## Dependence of the density of PdTe2 (CdI2 type) on pressure

For PdTe2 (CdI2 type), the aim is a density of 8.6 g/cm³ within 0.1 g/cm³, reached by varying the pressure. The runs use PBE in CP2K. Calculations are available only at the settings 0, 2, 4 and 8 GPa.

The opening run is made at 4 GPa and gives 8.2 g/cm³. Physical reasoning fixes the next step. The present value is too low, and pressure raises the density, so the search continues with 8 GPa, giving 8.6 g/cm³. With the result inside the tolerance, the search is complete after two runs.